Target: a band gap of 1.99 eV, within 0.10 eV. Candidates: 8 crystals of space group Fd-3m. Method: HSE06@PBE in GPAW 26.7.0, one candidate at a time. Before these calculations, all structures had been relaxed with LDA. Candidates and their known mean atomic mass:

```
candidate,mean atomic mass (u)
NaAu3S2,113.0
NaLi3S2,18.0
MgZnO2,30.4
Ge3N4,39.1
Zr3N4,47.1
K3NaS2,34.1
Si3N4,20.0
NaAg3S2,68.5
```

In earlier results for crystals of space group Fd-3m, the mean atomic mass and the band gap mostly move in opposite directions. A higher mean atomic mass points to a smaller band gap. This guides the search.

1. Candidate 1 is NaLi3S2, with a result of 4.40 eV.
2. This is too high. So a crystal with a higher mean atomic mass is next: NaAg3S2, with 68.5 u. It gives 2.10 eV.
3. The result is above the target. Next is NaAu3S2, whose mean atomic mass is higher, at 113.0 u. It gives 0.89 eV.

After three runs, the search stopped without a hit. The expected range for the mean atomic mass is 68.5 u to 113.0 u. This follows from the results and the rule used to pick candidates. No untried candidate is inside this range. The best result was 2.10 eV, for NaAg3S2.